# Locating a desired value of maximum zone-centre phonon frequency without LO shift among crystals that contain zirconium

The question is which of 12 crystals that contain zirconium has a maximum zone-centre phonon frequency without LO shift of 280.6 cm⁻¹, within 10.0 cm⁻¹. The maximum zone-centre phonon frequency without LO shift is calculated with rev-vdW-DF2 in CP2K 2026.2, one candidate at a time. Values of the mean nearest-neighbour distance from earlier calculations are available for all candidates and are given in the table.

| candidate | mean nearest-neighbour distance (Å) |
|---|---|
| ZrTaSe2 (P-6m2) | 2.63 |
| ZrN (NiAs type) | 2.33 |
| ZrO2 (I4_1/amd) | 2.08 |
| ZrHfS4 (I-4m2) | 2.52 |
| ZrHfC2 (P4/mmm) | 2.34 |
| ZrC (rock salt) | 2.34 |
| ZrTiC2 (P4/mmm) | 2.26 |
| ZrHfO4 (P-4m2) | 2.07 |
| ZrSnS4 (P2/m) | 2.58 |
| ZrHfSe4 (I-4m2) | 2.66 |
| Zr2Si (R-3m) | 2.63 |
| SrZrO3 (cubic perovskite) | 2.26 |

Earlier results for crystals that contain zirconium show that those with a larger mean nearest-neighbour distance mostly have a lower maximum zone-centre phonon frequency without LO shift, and this trend guided the choice.

1. The first candidate is ZrHfC2, whose maximum zone-centre phonon frequency without LO shift comes out as 592.0 cm⁻¹.
2. Since the value exceeds the target, the next candidate is ZrHfSe4, whose mean nearest-neighbour distance is larger at 2.66 Å. Its result is 204.0 cm⁻¹.
3. According to a linear estimate, the target corresponds to a mean nearest-neighbour distance of about 2.60 Å. The candidate closest to this among those left is ZrSnS4 (2.58 Å), with a result of 319.7 cm⁻¹.
4. The result lies above the target, and the search moves to a larger mean nearest-neighbour distance. For ZrTaSe2 (2.63 Å) the calculation yields 284.7 cm⁻¹.

This crystal is therefore the one that was sought, and the search ended there.